**Value of pressure giving a required lattice parameter c for MgTiO3 (R-3c)**

The lattice parameter c of MgTiO3 (R-3c) is to reach 13.215 Å, within 0.020 Å, by choice of the pressure. Runs use rigid-ion Morse in LAMMPS 22 Jul 2025. No settings other than 0, 3, 6 and 12 GPa are available for runs.

Starting at 0 GPa gives 13.377 Å.

The value so far is too high. Since pressure usually shortens the lattice parameters, the next run uses 3 GPa, which gives 13.288 Å.

The last two runs, joined by a straight line, put the target at about 5.5 GPa. The run at 6 GPa, nearest available, gives 13.204 Å.

The result is within the tolerance, and the search stops.